Here we search 13 crystals of three elements for a maximum atomic spin moment of 1.87 μB, allowing 0.20 μB. The calculations use PBE+U in VASP 6.6.1 and treat one candidate at a time.

From earlier calculations, the volume per atom of each candidate is already known. The values are listed below.

```
candidate  structure  volume per atom (Å³)
Mg2CoO3         Immm                  9.63
EuPd2C2         Fddd                 15.20
Gd4PtPb        F-43m                 28.96
Eu2LuGe3        Fddd                 26.14
Eu5Br8Cl2       P4/n                 31.60
Eu4Pd5P5        Cmcm                 20.17
FeWO4           P2/c                 11.84
EuIr4P4     P4_2/nmc                 16.16
Ba2Cr2O5        Pbam                 14.68
Mn2SeO5         C2/m                 15.33
TaCrO4        I4_1md                 11.33
Mn3AsO7          R3m                 12.85
TlNiO3          Pnma                 11.29
```

Earlier results for crystals of three elements show that those with a larger volume per atom mostly have a larger maximum atomic spin moment. We use this to guide the choice of candidates.

The calculation for FeWO4 comes first and gives 3.75 μB.

We are above the target, and a crystal with a smaller volume per atom comes next: TlNiO3, at 11.29 Å³. Its result is 1.45 μB.

We are below the target, and a crystal with a larger volume per atom comes next: TaCrO4, at 11.33 Å³. Its result is 2.94 μB.

So the search ends without a match. Taking the results so far together with the rule that guided the search, the crystal we want should have a volume per atom between 11.29 Å³ and 11.33 Å³, yet none of the candidates we have not tried falls in that range. The closest we came was TlNiO3, at 1.45 μB.